This search determined the share of Cl replaced by Br at which the density of LiCl (rock salt) equalled 2.949 g/cm³ within 0.070 g/cm³, using PBEsol in VASP 6.6.1. Calculations could be carried out only at 0, 25, 50, 75 and 100 %.

The search began at 0 %, where the calculation gave 2.172 g/cm³.

The value from the first run was too low, and that run had already used a setting at the limit of the range. This left settings on one side only. The run with 50 % gave 2.967 g/cm³.

This lay within the tolerance, and no further settings were tried.